At what biaxial strain in the (110) plane does CdS (zinc blende) have a minimum direct gap of 0.788 eV, to within 0.010 eV? I find out with calculations in FLEUR, using LDA. The structures used here had been relaxed beforehand with PBEsol, not with the method of the calculations themselves. Calculations can be done at 0, +0.75, +1.5 and +2.25 % and at no other settings.

Beginning with 0 %, I get 0.870 eV.

The first run used a setting at one end of the available range, and its result was too high. Only the settings on one side of it are left, so I run +0.75 % next. It gives 0.815 eV.

That moved toward the target without reaching it. I continue in the same direction to +1.5 % and get 0.757 eV.

The target of 0.788 eV lies between the results for +0.75 % and +1.5 %, which are neighbouring settings, but neither result is within the tolerance. The closest is +0.75 %, with 0.815 eV. A straight line between the two results reaches the target at about +1.10 %.

Below, in order of execution, are all the runs covered in this entry.

| strain (%) | minimum direct gap (eV) |
|---|---|
| 0 | 0.870 |
| 0.75 | 0.815 |
| 1.5 | 0.757 |